I searched for the number of layers at which the electron affinity of CdCl2 (R-3m) comes to 4.256 eV, with a tolerance of 0.020 eV, running PBE in GPAW. For the structures I used PBE+D3(BJ) relaxations done in advance, with a different method from the one used here. Keep in mind that I can only compute at 1, 2, 3 and 4 layers.

My first run was at 1 layer, which gives 4.054 eV.

A run at one limit of the range gave a value that is too low. The search can only move inward from there. Next comes 2 layers, with a result of 4.253 eV. 2 layers meets the target with 4.253 eV, so I stopped there after two runs.